The question is at which biaxial strain in the (010) plane the minimum direct gap of Na2SiO3 (Cmc2_1) reaches 4.60 eV, within 0.01 eV. I answered it with revPBE calculations in Quantum ESPRESSO. All geometries had been relaxed with PBEsol before I ran these calculations. The only settings I can do runs at are -2.4, -1.2, 0, +1.2 and +2.4 %.

First I tried 0 %. That gives 4.55 eV.

This is below the target, but one run isn't enough to know where to go, so the second run was at +2.4 %, giving 4.42 eV.

From a linear estimate on the last two runs, the target should be at about -0.9 %. I went with -1.2 %, the nearest option, and it gives 4.60 eV.

This is close enough to 4.60 eV, so no further runs were needed.